Tuning the density of LaAu2Si2 (I4/mmm) by biaxial strain in the (001) plane

At which biaxial strain in the (001) plane does the density of LaAu2Si2 (I4/mmm) come to 10.17 g/cm³, within 0.01 g/cm³? I settle this with r2SCAN calculations in VASP. The protocol allows runs at -1.5, -1, -0.5 and 0 % and at no other settings.

I begin with a run at 0 % and obtain 10.00 g/cm³.

The last run left the value too low. Given that stretching a crystal usually lowers its density, the next setting should be −1 %. With it I get 10.11 g/cm³.

From a straight line through the last two results, I expect the target near −1.55 %. At −1.5 %, the nearest setting I can use, the result is 10.16 g/cm³.

That meets the target of 10.17 g/cm³ within the tolerance, and the search ends after three runs.